# Crystals that contain zinc screened for a given band gap

Sought is a crystal among 12 crystals that contain zinc whose band gap is 1.607 eV (within 0.100 eV). Candidates are calculated one after the other with PBE+D3, using CP2K. Prior to these calculations, the structures were relaxed with PBEsol. Already available for all candidates is the mean atomic mass, as listed below.

```
candidate	mean atomic mass (u)
Zn3CdO4 (Pm)	46.6
MgZn4CdS6 (C2)	49.2
MgZnO2 (Cm)	30.4
MgZnSi2N4 (P2_1)	25.2
Mg2ZnO3 (Immm)	27.0
Mg5Zn2O7 (C2/m)	26.0
ZnSnN2 (P-6m2)	53.0
MgZn2O3 (Immm)	33.8
MgZn3CdO5 (Cm)	41.3
Sr3Ca3Zn2Au2 (Amm2)	90.8
ZnSiO3 (R32)	28.3
Mg2Zn2CdS5 (R3m)	45.2
```

For crystals that contain zinc, earlier results indicate that the band gap is mostly smaller when the mean atomic mass is higher. This trend was applied when selecting candidates.

For ZnSnN2, the first candidate, a band gap of 0.000 eV is calculated. Since the value is too low, a lower mean atomic mass is looked for. MgZnO2 (30.4 u) is chosen and gives 1.867 eV. Following a straight line through the last two results, a mean atomic mass of about 33.5 u should fit. MgZn2O3, with 33.8 u, is the nearest remaining and gives 1.665 eV. With this, the sought crystal is found, and no further candidates were calculated.